The question addressed here is at which biaxial strain in the (001) plane the volume per atom of MnRh (CsCl type) comes to 13.128 Å³ within 0.020 Å³. Calculations with PBEsol in VASP provide the answer. Calculations are available only at the settings -2, -1, 0, +1 and +2 %.

Starting at 0 %, the calculation returns 13.333 Å³.

The value obtained so far is too high. Since stretching a crystal usually gives it more volume, the next run uses -2 %, which gives 13.121 Å³.

This is within the tolerance, and the search ends after two runs.

The runs, interpolated, indicate that 13.128 Å³ is met exactly at about -1.93 %.